Exercise: setting the density of TiVFe2 (P4/mmm) by changing the biaxial strain in the (001) plane

Here the task is to tune the biaxial strain in the (001) plane until the density of TiVFe2 (P4/mmm) is 6.90 g/cm³, within 0.01 g/cm³. The runs are done with MACE-MPA-0 in MACE. The available runs cover -1, 0, +1 and +2 %, and no other settings.

Starting at 0 %, we obtain 7.07 g/cm³. At this point the result is too high, and stretching a crystal usually lowers its density. The search therefore continues with +1 %, which yields 6.99 g/cm³. Fitting a straight line through the last two runs gives about +2.1 % for the target. The next run is therefore at +2 %, the nearest available setting, and gives 6.90 g/cm³. We are within the tolerance now, so the search stops here after three runs.